I wanted one of 9 crystals of two elements with a density of 8.17 g/cm³, within 0.30 g/cm³. The candidates were calculated one by one with PBE in VASP. Known mean atomic mass for all candidates:

```
candidate  structure  mean atomic mass (u)
BeBi       CsCl type                   109
ErS        rock salt                   100
InP3          I4/mmm                    52
CuH3       ReO3 type                    17
Er5Br         P6/mmm                   153
AlPd4          P-43m                    91
W3B        ReO3 type                   141
IrO2        P4_2/mnm                    75
SbBr          P4/mmm                   101
```

Among crystals of two elements, the earlier data show mean atomic mass and density mostly rising together: a higher mean atomic mass usually means a higher density. The choice of candidates follows that.

1. The first candidate is W3B, and its density comes out at 12.96 g/cm³.
2. Since the result is above the target, I picked a crystal with a lower mean atomic mass, AlPd4 with 91 u, and got 8.33 g/cm³.

This one meets the target of 8.17 g/cm³, so the search ends here after two runs.